Screening of crystals that contain molybdenum for a chosen shear modulus

We seek, among 10 crystals that contain molybdenum, a crystal whose shear modulus equals 166.64 GPa to within 5.00 GPa. Each candidate is computed in turn with MACE-MPA-0 in MACE.

The table below lists the formation energy of each candidate, known from earlier calculations.

| candidate | structure | formation energy (eV/atom) |
|---|---|---|
| WMo2N3 | Cmc2_1 | -0.33 |
| NbCo6Mo | P-6m2 | -0.09 |
| CrMo2N3 | R-3c | -0.39 |
| Nb2Co8CuMo | P-4m2 | -0.04 |
| CuPtMo6 | Pm-3 | 0.01 |
| Mo6SiAs | Pm-3 | -0.16 |
| MnMoB2 | I4_1md | -0.48 |
| FeCu2Mo | Pmmm | 0.26 |
| CrMoP2 | P-6m2 | -0.56 |
| AlNiWMo | F-43m | -0.01 |

The choice of candidates relies on a trend from earlier results for crystals that contain molybdenum: a higher formation energy mostly goes with a lower shear modulus. Starting with Nb2Co8CuMo yields 77.77 GPa. A lower formation energy is needed, and CrMo2N3 (-0.39 eV/atom) is calculated next, returning 168.54 GPa. The result matches the target of 166.64 GPa, so this crystal is the one sought.